Search for the thickness of a film with (110) faces that gives MgSiAs2 (I-42d) a target band gap

For MgSiAs2 (I-42d), the thickness of a film with (110) faces is varied until the band gap equals 1.611 eV within 0.020 eV. All runs use HSE06@PBE in GPAW. Prior to these calculations, all structures had been relaxed with PBEsol. Only the settings 6.3, 8.4, 10.5 and 12.6 Å can be used for runs.

A first run at 8.4 Å gives 1.534 eV. This is too low. With one run, the direction is not yet known, so a second run is made at 10.5 Å, giving 1.573 eV.

The last step went the right way, but not far enough. Further on, 12.6 Å gives 1.620 eV. With this, the target of 1.611 eV is matched within the tolerance. The search ends here.